# Search over share of S replaced by Te for a target refractive index of BeS (zinc blende)

It is to be determined at which share of S replaced by Te the refractive index of BeS (zinc blende) is 2.330, with a tolerance of 0.020. PBEsol calculations in VASP are used for this. Calculations can be carried out only at the following settings: 0, 16.7, 66.7, 83.3 and 100 %.

A first run was made at 83.3 %, giving 2.710. This value is too high, and from a single run the direction of the correction cannot be told, so a second run was made at 100 %. It gave 2.746. The next run was made on the other side, at 66.7 %, because the last step had gone the wrong way. It gave 2.670. The direction of the last step was correct, but it did not go far enough. At 16.7 %, further on, 2.429 was obtained. Since the last step moved in the right direction but fell short, a run further on, at 0 %, was made and gave 2.322. As the target is reached within the tolerance, the search is stopped. Five runs were made in all. Interpolation between the runs places the exact value of 2.330 at about 1.2 %.